# Number of layers needed for a target minimum direct gap in GeSe (Pnma)

Goal: find the number of layers at which GeSe (Pnma) has a minimum direct gap of 0.88 eV, within 0.01 eV. We use LDA calculations in GPAW. Before these calculations, all structures had been relaxed with rev-vdW-DF2. Values are available at 1, 2, 3 and 4 layers. Other settings have no entries.

The search begins at 1 layer, with a result of 1.08 eV. At the end setting of the first run, the value was too high. So the search can only move one way. 3 layers comes next, with a result of 0.88 eV. This is within the tolerance. The search ends here.